Which of 13 crystals of space group P6/mmm that contain boron has a minimum optical phonon frequency of 106 cm⁻¹, within 20 cm⁻¹? The minimum optical phonon frequency is calculated with PET-OMat-S in UPET, one candidate at a time.

Here is the bulk modulus for each candidate, taken from earlier calculations.

| candidate | bulk modulus (GPa) |
|---|---|
| ScFe3B2 | 203 |
| TiB2 | 248 |
| Mg2ReB6 | 184 |
| VB2 | 275 |
| MoB2 | 281 |
| WB2 | 266 |
| La2Pt3Ru3B4 | 198 |
| NbB2 | 263 |
| LaLuIr6B4 | 242 |
| ZrAg3B2 | 140 |
| Mg2MoB6 | 187 |
| ScNi3B2 | 205 |
| FeB2 | 199 |

For crystals of space group P6/mmm that contain boron, earlier data suggest the bulk modulus and the minimum optical phonon frequency mostly rise together: a higher bulk modulus usually means a higher minimum optical phonon frequency. This steers the search.

The search opens with VB2, and the result is 457 cm⁻¹. Above target. Next is Mg2MoB6, chosen for its lower bulk modulus (187 GPa), and it gives 117 cm⁻¹. That matches 106 cm⁻¹ closely enough, so this crystal is the one.